The question is which of 10 crystals of space group P-43m has a Debye temperature of 233.27 K, within 10.00 K. It is answered by calculating the Debye temperature of the candidates one by one, with PBEsol+D3 in SIESTA. Earlier calculations have provided the volume per atom of all candidates. They are collected in the following table.

| candidate | volume per atom (Å³) |
|---|---|
| Ca4H3F5 | 13.0 |
| Ga3InAs4 | 24.0 |
| Cd4TeSe3 | 29.0 |
| Ca4H7F | 12.7 |
| Zn4SO3 | 13.3 |
| Mg4TeSe3 | 27.6 |
| Zn4S3O | 17.0 |
| Ga3AlAs4 | 22.7 |
| Ga3BAs4 | 20.1 |
| Zn4TeSe3 | 23.6 |

In earlier results for crystals of space group P-43m, crystals with a larger volume per atom mostly showed a lower Debye temperature. Candidates are therefore picked with this trend in mind. The first candidate is Zn4SO3, for which a Debye temperature of 385.91 K is obtained. A larger volume per atom should bring the value down, so Ga3BAs4 is chosen, with 20.1 Å³. Its result is 376.66 K. This result is too high, so a crystal with a larger volume per atom is chosen next: Mg4TeSe3, whose volume per atom is 27.6 Å³. It gives 225.12 K. With this crystal the target is reached, so no further candidates need to be calculated.